Aim: find the biaxial strain in the (110) plane at which the volume per atom of NaMnBi (P4/nmm) reaches 25.90 Å³, within 0.05 Å³. Calculations with PBE in GPAW answer this. Runs are possible only at -1.5, -0.75, 0, +0.75 and +1.5 %.

First run at 0 %. Result: 25.68 Å³. Result so far: too low. From physics, stretching a crystal usually gives it more volume. The search therefore continues with +1.5 %, which gives 26.18 Å³. The last two runs define a straight line. It meets the target near +0.66 %. The closest setting is +0.75 %, which gives 25.93 Å³. The setting +0.75 % gives 25.93 Å³, which meets the target. The search used three runs.